We look for the biaxial strain in the (001) plane at which AlGa2InO6 (Cm) has a strain normal to the plane of -0.6 %. A difference of 0.1 % is allowed. The runs use PBE in VASP. Only a fixed set of settings can be used. These are -1.6, -0.8, +0.8 and +1.6 %.

We start at +1.6 %. The result is -1.1 %. With the value too low, and knowing that a crystal that is stretched in a plane usually gets thinner across it, we choose +0.8 %. This run gives -0.6 %. That is within the tolerance, so the search stops here.